# Matching a wanted defect formation energy within lanthanum vacancies

Here the goal is a defect formation energy of 6.49 eV, to within 0.40 eV, among 13 lanthanum vacancies. I did the calculations one by one with PBE in the unnamed code. From earlier calculations I already had the outward shift of the neighbours of each candidate:

```json
[
  {"candidate": "LaSc3N4", "crystal structure": "Cmmm", "defect": "La vacancy, cell of 31 atoms", "mean outward shift of neighbours (Å)": 0.087},
  {"candidate": "La2Au5Pd5", "crystal structure": "P-3m1", "defect": "La vacancy, cell of 35 atoms", "mean outward shift of neighbours (Å)": -0.037},
  {"candidate": "La4Ti3O12", "crystal structure": "R-3", "defect": "La vacancy (6-fold site), cell of 37 atoms", "mean outward shift of neighbours (Å)": 0.227},
  {"candidate": "La2Ti2O7", "crystal structure": "Cmc2_1", "defect": "La vacancy (7-fold site), cell of 43 atoms", "mean outward shift of neighbours (Å)": 0.157},
  {"candidate": "LaAs", "crystal structure": "rock salt", "defect": "La vacancy, cell of 31 atoms", "mean outward shift of neighbours (Å)": 0.104},
  {"candidate": "LaB5C", "crystal structure": "P4mm", "defect": "La vacancy, cell of 55 atoms", "mean outward shift of neighbours (Å)": -0.015},
  {"candidate": "La2C3", "crystal structure": "I-43d", "defect": "La vacancy, cell of 39 atoms", "mean outward shift of neighbours (Å)": 0.211},
  {"candidate": "La6MgIn", "crystal structure": "Cm", "defect": "La vacancy (site 4 of 6), cell of 23 atoms", "mean outward shift of neighbours (Å)": -0.056},
  {"candidate": "CaLaSn", "crystal structure": "P6_3/mmc", "defect": "La vacancy, cell of 35 atoms", "mean outward shift of neighbours (Å)": -0.067},
  {"candidate": "LaIrGe3", "crystal structure": "I4mm", "defect": "La vacancy, cell of 24 atoms", "mean outward shift of neighbours (Å)": -0.038},
  {"candidate": "LaRh3B2", "crystal structure": "P6/mmm", "defect": "La vacancy, cell of 35 atoms", "mean outward shift of neighbours (Å)": -0.035},
  {"candidate": "LaSbTe", "crystal structure": "P4/nmm", "defect": "La vacancy, cell of 23 atoms", "mean outward shift of neighbours (Å)": 0.000},
  {"candidate": "La4BiSb3", "crystal structure": "Pm-3m", "defect": "La vacancy (next to 6 Sb), cell of 31 atoms", "mean outward shift of neighbours (Å)": 0.050}
]
```

Among lanthanum vacancies, a larger outward shift of the neighbours has mostly gone with a higher defect formation energy in earlier results. I relied on that when picking candidates.

The first run, on the La vacancy in LaSbTe, gives 5.88 eV. The value is too low, so the La vacancy in La4BiSb3 is tried next for its larger outward shift of the neighbours of 0.050 Å. It gives 5.42 eV. That result for the La vacancy in La4BiSb3 goes against the trend, so the outward shift of the neighbours alone doesn't decide it. I continued from this point. To bring the value up, the La vacancy in LaSc3N4 is chosen for its larger outward shift of the neighbours (0.087 Å). Result: 6.19 eV. So this crystal is the answer, after three runs.